The question is which of 11 crystals of three elements has a longitudinal speed of sound of 6.5 km/s, within 0.1 km/s. The longitudinal speed of sound is calculated for one candidate at a time with MACE-MPA-0 in MACE 0.3.16.

Earlier calculations provide volume per atom for all candidates, as summarised below.

| candidate | volume per atom (Å³) |
|---|---|
| KBiO2 (R-3m) | 18.219 |
| SbBrO2 (P4/mmm) | 20.861 |
| Ni3SnBi (P-6m2) | 16.826 |
| CoIrRu (P3m1) | 13.273 |
| NbWSi4 (P4/mmm) | 14.043 |
| TiFeP (half-Heusler) | 13.742 |
| Ga3InO6 (R3) | 10.733 |
| Ti2Co5Ir (Amm2) | 12.285 |
| LaYTe3 (P3m1) | 35.674 |
| SiGe3O8 (P2/m) | 9.294 |
| BaCdO2 (P4/mmm) | 18.000 |

Since earlier results for crystals of three elements show that a lower longitudinal speed of sound is mostly found together with a larger volume per atom, the candidates were chosen accordingly.

1. Ni3SnBi was calculated first and gives 4.1 km/s.
2. The value is too low. A candidate with a smaller volume per atom, SiGe3O8 at 9.294 Å³, was calculated next and yields 8.6 km/s.
3. The linear estimate based on the last two points gives a volume per atom of about 12.809 Å³. Among the candidates not yet calculated, CoIrRu is closest at 13.273 Å³. It gives 5.9 km/s.
4. A straight line through the last two results puts the target at a volume per atom of about 12.389 Å³. Of the remaining candidates, Ti2Co5Ir comes nearest (12.285 Å³), and it gives 5.4 km/s.
5. With Ti2Co5Ir, the value moved away from the target, which the rule of thumb did not predict. Volume per atom therefore does not account for everything, and more candidates are tried. To bring the result up, Ga3InO6 was tried, having a smaller volume per atom of 10.733 Å³. It gives 6.5 km/s.

With the target of 6.5 km/s matched within tolerance, the search ends at this crystal after five runs.